The question is which of 10 crystals that contain magnesium reaches a transverse speed of sound of 4.0 km/s, within 0.1 km/s. We answer it by calculating one candidate after the other with PBEsol in VASP.

Earlier calculations have already provided the volume per atom for all candidates. They are collected in the following table.

```
candidate	structure	volume per atom (Å³)
SrMg2As2	P-3m1	24.6
MgTiS3	R-3	18.7
Mg6Sb3As	R-3m	27.3
Mg3HgSe4	P-43m	26.8
Mg2HgTe2Se	I-4m2	31.2
Mg6SiGe2	Immm	21.3
Mg6TeSeO12	R-3	10.7
Mg2Zn2TeS3	P3m1	23.0
MgNi3O4	Pm-3m	8.8
MgAg	R-3m	18.1
```

Earlier results for crystals that contain magnesium show that those with a larger volume per atom mostly have a lower transverse speed of sound. We use this to guide the choice.

1. The search opens with SrMg2As2. Its transverse speed of sound is 3.1 km/s.
2. This is too low, so we turn to a crystal with a smaller volume per atom: MgAg, whose volume per atom is 18.1 Å³. It gives 1.9 km/s.
3. Here the rule of thumb fails: the result for MgAg moved away from the target. The volume per atom alone does not fix the outcome, and we keep searching. We fall short of the target, so the next candidate is MgNi3O4, with a smaller volume per atom of 8.8 Å³. Its result is 3.9 km/s.

This crystal meets the requirement, which completes the search.